One at a time, 10 crystals that contain bromine are calculated with PBEsol in GPAW 26.7.0 until one has a maximum zone-centre phonon frequency without LO shift of 200.4 cm⁻¹, within 5.0 cm⁻¹. Earlier calculations supply the following values of mean nearest-neighbour distance:

| candidate | structure | mean nearest-neighbour distance (Å) |
|---|---|---|
| Rb2TeBr3Cl3 | R3m | 2.844 |
| NaSn2AsBr2 | P-6m2 | 2.933 |
| LiAg2Br3 | Cmmm | 2.793 |
| NaBr | rock salt | 2.964 |
| Mg4GeBr4 | P-43m | 2.735 |
| TlBr | CsCl type | 3.385 |
| Ag3Br2Cl | P-6m2 | 2.797 |
| Ag2SeBr6 | Fm-3m | 2.741 |
| NaSr2SiBr | P4mm | 2.970 |
| RbSn2AsBr2 | P-6m2 | 3.110 |

In earlier results for crystals that contain bromine, mean nearest-neighbour distance and maximum zone-centre phonon frequency without LO shift mostly move in opposite directions, a larger mean nearest-neighbour distance coming with lower values of maximum zone-centre phonon frequency without LO shift. The next candidate is chosen accordingly.

The first result, for Ag3Br2Cl, is 163.4 cm⁻¹. The value is too low, so Mg4GeBr4 is tried next for its smaller mean nearest-neighbour distance of 2.735 Å. It gives 267.8 cm⁻¹. By a straight line through the last two points, the target lies at a mean nearest-neighbour distance near 2.775 Å. The closest candidate left, LiAg2Br3 at 2.793 Å, yields 199.3 cm⁻¹. The search therefore ends here with the crystal sought.